The goal is the biaxial strain in the (0001) plane that brings the band gap of Ge3N4 (P6_3/m) to 2.113 eV, within 0.020 eV. We calculate with RPBE in VASP. The crystal structures come from an earlier relaxation with PBEsol. For this question, the data set offers runs at -0.5, 0, +0.5 and +1 % and nowhere else.

We start at 0 % and obtain 2.215 eV. Since the value is too high and one run gives no direction, the next run goes to +1 %. It returns 1.987 eV. A straight line through the two latest runs hits the target at roughly +0.45 %. At +0.5 %, the nearest available setting, the result is 2.104 eV. The target, 2.113 eV, is reached within the tolerance, and the search stops.

Here, in chronological order, are all the runs covered above.

```
strain (%)	band gap (eV)
0	2.215
1	1.987
0.5	2.104
```